For SiGeN2O (P2_1), the thickness of a film with (100) faces is sought that gives a band gap of 2.660 eV to within 0.010 eV. Each setting is evaluated with PBE in CP2K 2026.2. Runs can be carried out at 4.8, 9.7, 14.5 and 19.3 Å, and at no other settings.

The first run, at 14.5 Å, gives 2.890 eV.

With the result above the target and no direction yet known, a second run at 4.8 Å is needed. It gives 2.656 eV.

Since the target of 2.660 eV is met within the tolerance, the search stops here.